At which share of Si replaced by Sn does the longitudinal speed of sound of Si3Ge3N8 (R-3m) come to 10.07 km/s, within 0.10 km/s? We answer this with PET-OMAD-S calculations in UPET. We can run the calculation at 0, 33.3, 66.7 and 100 %, and at no other setting.

A run at 100 % comes first. It returns 7.18 km/s. An extreme setting was tried first. The value there is too low. Only one direction is left open. Setting 33.3 % is run next. It yields 8.85 km/s.

The last step went the right way but not far enough. So the next run is at 0 %, further on. It gives 10.10 km/s. This matches the target of 10.07 km/s within the tolerance. The search ends after three runs. For exactly 10.07 km/s, interpolation gives a setting of about 0.8 %.